### Screening crystals that contain hafnium for a target formation energy

Which of 8 crystals that contain hafnium has a formation energy of −1.43 eV/atom within 0.03 eV/atom is determined by rVV10 calculations in the unnamed plane-wave code, one candidate at a time. The table lists the mean nearest-neighbour distance of the candidates, taken from earlier calculations.

| candidate | structure | mean nearest-neighbour distance (Å) |
|---|---|---|
| Zr2HfTe2Se2S2 | C2 | 2.68 |
| HfCuGe2O5 | P3m1 | 2.03 |
| HfWTe2Se2 | P3m1 | 2.71 |
| Hf2Te3Se | Cm | 2.81 |
| ZrHf2Se4S2 | Cm | 2.63 |
| Sr2HfTiO6 | Amm2 | 2.09 |
| HfPbCl6 | Pmma | 2.68 |
| HfWS4 | P-6m2 | 2.51 |

Earlier results for crystals that contain hafnium show that those with a larger mean nearest-neighbour distance mostly have a higher formation energy, which guides the choice.

We start with Zr2HfTe2Se2S2, which gives −1.26 eV/atom.

Too high, so we move to a smaller mean nearest-neighbour distance: ZrHf2Se4S2, with 2.63 Å, gives −1.43 eV/atom.

This crystal satisfies the target within tolerance and is the one sought.